## Finding a target estimated Vickers hardness among elemental crystals

The question here was which of the 12 elemental crystals reaches an estimated Vickers hardness of 59.8 GPa to within 3.0 GPa. I used MACE-MPA-0 in MACE and calculated the candidates one after the other.

The table below lists the mean nearest-neighbour distance of each candidate, taken from earlier calculations.

```
candidate  structure  mean nearest-neighbour distance (Å)
Sn           diamond                                2.854
Si              Ia-3                                2.330
Si          P6_3/mmc                                2.368
C                R-3                                1.488
C            diamond                                1.549
C               Ia-3                                1.458
Ge          P4_32_12                                2.519
Ge               R-3                                2.505
Si           diamond                                2.367
Ge           diamond                                2.476
C           P4_32_12                                1.549
Si              Cmcm                                2.347
```

Among elemental crystals, a larger mean nearest-neighbour distance mostly goes with a lower estimated Vickers hardness, according to earlier results. This helped me decide which candidate to try. For Si (P6_3/mmc), the first candidate, I got an estimated Vickers hardness of 8.0 GPa. Since the result was below the target, I moved to a smaller mean nearest-neighbour distance and tried C (diamond) (1.549 Å), which gave 60.6 GPa. This crystal is the one I was looking for, so the search ended there.